# The surface energy of VMoN2 (P-6m2) as a function of thickness of a film with (11-20) faces

This section locates, by PBEsol calculations in the unnamed code, the thickness of a film with (11-20) faces for which the surface energy of VMoN2 (P-6m2) equals 2.939 J/m² within 0.004 J/m². Calculations are available only at 4.2, 5.6, 7 and 8.4 Å.

We begin at 4.2 Å, which gives 3.030 J/m².

At the extreme setting the first result was too high, which leaves settings on one side only. The next run, at 5.6 Å, gave 2.941 J/m². This value falls within the tolerance, and no further runs are needed.